**A target shear modulus among crystals with the wurtzite structure**

Target: a shear modulus of 9 GPa, within 1 GPa, among 8 crystals with the wurtzite structure. Candidates are computed in turn with PBE+D3(BJ) in GPAW 26.7.0.

Earlier calculations already provide the formation energies of the candidates, shown here:

\begin{tabular}{lr}
\hline
candidate & formation energy (eV/atom) \\
\hline
CdTe & -0.3491 \\
CuBr & -0.3155 \\
CuCl & -0.3960 \\
ZnO & -1.4294 \\
ZnSe & -0.6539 \\
CuI & -0.2820 \\
BN & -1.2617 \\
CdS & -0.6997 \\
\hline
\end{tabular}

The choice is guided by earlier results for crystals with the wurtzite structure: a higher formation energy has mostly come with a lower shear modulus.

CdS comes first. Its shear modulus is 16 GPa. The result is too high. Next comes ZnSe, whose formation energy is higher (-0.6539 eV/atom). It gives 27 GPa. Against the rule of thumb, ZnSe lands further from the target. The formation energy alone does not decide the result, and the search continues. To come down, the next choice is CuCl, whose formation energy of -0.3960 eV/atom is higher. It gives 8 GPa. This crystal fits the target, so the search stops here.